# Searching among crystals with the cubic Laves structure for a given elastic constant C11

Which of 10 crystals with the cubic Laves structure reaches an elastic constant C11 of 78 GPa, within 5 GPa? To answer this, the elastic constant C11 is calculated with MACE-MPA-0 in MACE 0.3.16, one candidate after another.

The mean nearest-neighbour distance of each candidate, known from earlier calculations, is listed in the following table.

```
candidate  mean nearest-neighbour distance (Å)
KAs2                                    3.1205
Mg2Hf                                   2.9978
ErAl2                                   2.9295
YAl2                                    2.9456
MgRu2                                   2.7203
ScAl2                                   2.8413
KSb2                                    3.4352
SrAl2                                   3.0931
BaAl2                                   3.1892
CaAl2                                   2.9836
```

Previous results for crystals with the cubic Laves structure suggest an opposing trend: where the mean nearest-neighbour distance is larger, the elastic constant C11 is mostly lower, and the search draws on this.

The search begins with Mg2Hf, whose elastic constant C11 comes out as 125 GPa. The result lies above the target, so the next candidate should have a larger mean nearest-neighbour distance. This is BaAl2, whose mean nearest-neighbour distance is 3.1892 Å, and it yields 81 GPa. This is accordingly the crystal that the search set out to find.